To find the biaxial strain in its plane at which MoSe2 (single layer) has a mean nearest-neighbour distance of 2.529 Å (within 0.001 Å), calculations were run with Stillinger-Weber using LAMMPS. Within this data set, results can only be looked up at -1, -0.5, 0, +0.5 and +1 %.

A first run is made at −1 %. It gives 2.516 Å.

We know that stretching a crystal usually moves its atoms apart. With the value so far too low, the next run is placed at 0 %. It gives 2.529 Å. The result is within the tolerance, so the search stops here.